Biaxial strain in the (001) plane needed to reach a target in-plane stress for CeO2 (fluorite)

Using GPAW with WC, we look for the biaxial strain in the (001) plane at which the in-plane stress of CeO2 (fluorite) comes to -4.45 GPa, to within 0.60 GPa. Sampling is restricted to -1.5, -0.75, +0.75 and +1.5 %, with nothing in between.

The search begins at +1.5 %, with a result of 5.73 GPa. It is known that more stretching needs more tensile stress. With the current value too high, that points to +0.75 %, and the run there gives 2.93 GPa.

By a linear estimate, the target lies at about -1.23 %. Running at the nearest setting, -1.5 %, yields -6.22 GPa. Drawing a straight line through the last two points puts the target near -1.06 %, so -0.75 % comes next and gives -3.05 GPa. Closest to the target of -4.45 GPa is -0.75 %, at -3.05 GPa, but it still lies outside the tolerance, as does the other neighbouring setting. The two settings, -1.5 % and -0.75 %, bracket the target. A straight line between their results meets it at about -1.08 %.